Crystals that contain chlorine screened for band gap

The task is to identify which of 11 crystals that contain chlorine has a band gap within 0.100 eV of 1.423 eV, calculating the band gap with HSE06 in Quantum ESPRESSO 7.5 for one candidate at a time. All calculations used structures relaxed beforehand with r2SCAN. Known values of mean atomic mass for all candidates:

```
candidate,mean atomic mass (u)
CsRbPdBr5Cl (Imm2),84.4
CsAgCl2 (Cmcm),77.9
NaCl (rock salt),29.2
Na2LiScCl6 (Fm-3m),31.1
K2PtCl4 (P4/mmm),59.3
CaCl2 (fluorite),37.0
CaCl2 (rutile),37.0
K5PS4Cl2 (Amm2),35.5
CsRbNaYCl6 (F-43m),54.3
CsAg2BrCl2 (Cmcm),83.2
CsClO3 (R3m),43.3
```

The search draws on a trend seen earlier for crystals that contain chlorine: a higher mean atomic mass mostly comes with a smaller band gap.

Candidate 1, NaCl, yields 6.567 eV. To bring the value down, CsRbPdBr5Cl is chosen for its higher mean atomic mass of 84.4 u. It yields 1.448 eV. This crystal meets the target of 1.423 eV, and the search stops here.